### Screening the electron affinity of films with (010) faces

The search covers 9 films with (010) faces, looking for an electron affinity of 3.92 eV with a tolerance of 0.06 eV. Each candidate is calculated separately with PBE+D3 in SIESTA. All structures were first relaxed with PBE and then used for these calculations.

The following table collects the band gap of each candidate from earlier calculations.

```
candidate	crystal structure	film	band gap (eV)
ZnCdHgS3(010)	Cm	4.1 Å	2.2
AlGa3S6(010)	Cm	3.7 Å	1.4
Zn2Cd3TeSe4(010)	Cm	4.3 Å	2.3
AlInO3(010)	Cc	6.1 Å	2.0
Al2AsP(010)	Cm	6.0 Å	0.3
Cd3TeSeS(010)	Imm2	8.8 Å	1.3
Ca2PbO4(010)	Pbam	5.0 Å	1.7
GaAlN2(010)	Cm	6.3 Å	2.3
Au2S3(010)	Fdd2	10.8 Å	0.2
```

Among films with (010) faces, a larger band gap mostly goes with a smaller electron affinity, according to earlier results. The search uses this trend to pick the next candidate.

For Au2S3(010), the first candidate, the result is 4.91 eV.

Since the result exceeds the target, the next choice is AlGa3S6(010), whose band gap of 1.4 eV is larger. It yields 4.07 eV.

A linear estimate from the last two results places the target near a band gap of 1.6 eV. The closest remaining candidate is Ca2PbO4(010) (1.7 eV), which yields 3.06 eV.

After three runs, the search stops short of its aim. The accumulated results and the guiding rule place the band gap of the wanted crystal between 1.4 eV and 1.7 eV. None of the remaining candidates lies in that interval, and the nearest value obtained was 4.07 eV, for AlGa3S6(010).